The question is which of 16 films that contain selenium has an ionisation energy of 5.67 eV, within 0.06 eV. I calculate the ionisation energy for one candidate at a time with PBE in SIESTA. The geometries had been relaxed with PBEsol before I ran these calculations.

Before starting, I collect the known band gap of each candidate from earlier calculations in a table.

```
candidate,crystal structure,film,band gap (eV)
GeSb2Te2Se2(0001),R-3m,13.0 Å,0.49
Zn5TeSe2S2(11-20),R3m,4.0 Å,3.24
Na2Li2TeSe(11-20),R3m,9.4 Å,2.42
MgHgTeSe(11-20),R3m,4.4 Å,2.19
Zn5TeSe3S(010),Imm2,6.0 Å,1.78
CdCu2GeSe4(100),I-42m,11.5 Å,0.73
Pb4Se3S(110),P4/mmm,15.1 Å,0.72
Cd5TeSe2S2(100),I-4m2,6.5 Å,1.37
InCuSe2(110),I-42d,4.1 Å,1.45
Zn2SeS(100),Pmn2_1,3.9 Å,3.49
Pb2SeS(11-20),R-3m,4.2 Å,1.68
SnSe(110),rock salt,4.2 Å,1.19
Bi2SeO2(101),I4/mmm,3.7 Å,1.66
Al6SeC3S2(10-10),P31m,5.2 Å,0.80
PdTeSe(11-20),P3m1,3.9 Å,0.19
Pb2TeSe(010),Pmc2_1,15.0 Å,0.39
```

I guide the choice by a trend seen in earlier results for films that contain selenium: those with a larger band gap mostly have a higher ionisation energy. My first calculation is for Na2Li2TeSe(11-20). It gives 4.26 eV. Too low. The next candidate has a larger band gap: Zn2SeS(100) (3.49 eV). The result is 6.22 eV. The linear estimate points to a band gap of about 3.19 eV. I take Zn5TeSe2S2(11-20), whose band gap of 3.24 eV is nearest among the remaining ones, and get 5.66 eV. This crystal is the one I was looking for, so the search ends here.